### Search over pressure for a prescribed band gap of AlGa3B2N6 (Cm)

This search determines the pressure that brings the band gap of AlGa3B2N6 (Cm) to 4.234 eV, within 0.010 eV. Calculations use HSE06@PBE and are performed in GPAW. Structural relaxation was performed separately, with r2SCAN. Runs are available only at the following settings: 0, 2.5, 5 and 10 GPa.

At 2.5 GPa, the calculated value is 4.185 eV. This is below the target. One run does not show in which direction to move, so a second run is made at 10 GPa. It gives 4.334 eV. From a linear estimate the target lies at about 5.0 GPa. At 5 GPa, the nearest available setting, the value is 4.240 eV. This value lies within the tolerance around the target of 4.234 eV, so the search stops here.

All runs described above are listed below in order of execution.

| pressure (GPa) | band gap (eV) |
|---|---|
| 2.5 | 4.185 |
| 10 | 4.334 |
| 5 | 4.240 |